Among 11 crystals that contain magnesium, which one reaches a band gap of 1.73 eV, within 0.10 eV? We calculate the band gap with PBEsol in Quantum ESPRESSO 7.5, candidate by candidate. Before these calculations, all structures had been relaxed with PBE.

The table gives the known mean atomic mass of each candidate:

```
candidate,mean atomic mass (u)
MgSiN2 (I-42d),20
Mg3ZnO4 (R-3m),25
Mg2ScGa3O8 (Cm),31
MgZnSeS (P3m1),50
Mg4HfSiO8 (C2/m),31
MgZn4CdSe2S4 (C222),57
MgIr2Sn (Heusler),132
MgSc4ZnN4F4 (F-43m),29
Y2MgGeS6 (P-6m2),47
Mg2ScTaS6 (Fm-3m),47
Mg6SiSn2 (Immm),46
```

Earlier results for crystals that contain magnesium show a trend. Those with a higher mean atomic mass mostly have a smaller band gap. We use this to guide the choice.

The first candidate is Mg3ZnO4. Its band gap comes out as 3.07 eV. The last result is too high. So the next candidate has a higher mean atomic mass: MgZnSeS, at 50 u. It gives 1.53 eV. We are below the target. We pick a crystal with a lower mean atomic mass. That is Mg6SiSn2, with 46 u, and it gives 0.00 eV. The result for Mg6SiSn2 moved away from the target, against the rule of thumb. So the mean atomic mass is not all that counts. The search continues. We are below the target. We pick a crystal with a lower mean atomic mass. That is MgSc4ZnN4F4, with 29 u, and it gives 1.79 eV. This is the crystal we were looking for. Its result matches the target, 1.73 eV.